The task is to identify, from 12 crystals of 5 elements, a crystal whose formation energy equals -3.10 eV/atom within 0.10 eV/atom. I proceed candidate by candidate, calculating the formation energy with r2SCAN in VASP.

The table below gives the mean nearest-neighbour distance for each candidate, as obtained in earlier calculations.

```
candidate       structure  mean nearest-neighbour distance (Å)
AlIn3Cu2Au2Te8         C2                               2.6531
TaNbW2C2N2           Pmm2                               2.2082
Mg4GaInAg2S8         Amm2                               2.4070
AlIn4BBi4P2          C222                               2.5431
AlGaIn3As4P            Cm                               2.4906
BaSrHfSnO6           P4/n                               2.1952
Ni2PdPtSi3Ge           Pm                               2.3359
Zn3CdTeSe2S          Pmm2                               2.4395
HfAl4Si2GeO14          Cm                               1.7172
ScHfVW2Mo              Cm                               2.7920
ZnGa2In2CdO8           Pm                               2.0086
TiTa2WSi4Ge4         C222                               2.5496
```

To choose among the candidates, I rely on a trend seen in earlier results for crystals of 5 elements: where the mean nearest-neighbour distance is larger, the formation energy is mostly higher as well.

For AlIn4BBi4P2, the first candidate, I obtain 0.07 eV/atom. Too high. The next choice is therefore HfAl4Si2GeO14, with a smaller mean nearest-neighbour distance of 1.7172 Å. Its result is -3.07 eV/atom. With this, I have found the crystal sought. The search took two runs.